**Matching a wanted formation energy within crystals of space group P1**

Among 11 crystals of space group P1, one with a formation energy of -0.711 eV/atom, within 0.090 eV/atom, is sought. Candidates are calculated one at a time with PBEsol in VASP.

For each candidate, the volume per atom from earlier calculations is as follows.

| candidate | volume per atom (Å³) |
|---|---|
| AlGa7In4As6P6 | 23.1 |
| Ga2CuAgSe4 | 23.1 |
| Zn2Cd3TeSeS3 | 24.6 |
| ScTa2AlO8 | 10.4 |
| Li4C2S5O | 18.0 |
| Si10Ge5Sn | 21.6 |
| Mg3ZnSi2Ge2N8 | 11.1 |
| Mg4Si2GeSnO12 | 11.9 |
| TaNbSb2 | 20.7 |
| Li4Ge3SnN4O4 | 11.4 |
| AuPtGe2Sn6 | 22.6 |

Earlier results for crystals of space group P1 show that a larger volume per atom mostly goes with a higher formation energy. This guides the choice among the candidates.

First candidate: Si10Ge5Sn, giving 0.038 eV/atom.

Since the value is too high, the search moves to a smaller volume per atom: Li4C2S5O (18.0 Å³), giving -0.736 eV/atom.

This crystal meets the target -0.711 eV/atom within the tolerance and ends the search after two runs.